Lattice parameter c of AlInFe2Cu2 (P-6m2) as a function of pressure

For AlInFe2Cu2 (P-6m2), which pressure gives a lattice parameter c of 5.2287 Å? Within 0.0080 Å is close enough. Calculations with PET-OMat-S in UPET will tell. Runs are only possible at 0, 2.5, 5 and 10 GPa.

The first run is at 0 GPa. It gives 5.2740 Å. So far the value is too high. Since pressure usually shortens the lattice parameters, the search moves to 5 GPa. The result is 5.1890 Å. A straight line through the last two runs reaches the target at about 2.7 GPa. The nearest setting available is 2.5 GPa. It gives 5.2292 Å. The target is met, so the search finishes.

For reference, the runs are set out below in the order in which they were done.

| pressure (GPa) | c (Å) |
|---|---|
| 0 | 5.2740 |
| 5 | 5.1890 |
| 2.5 | 5.2292 |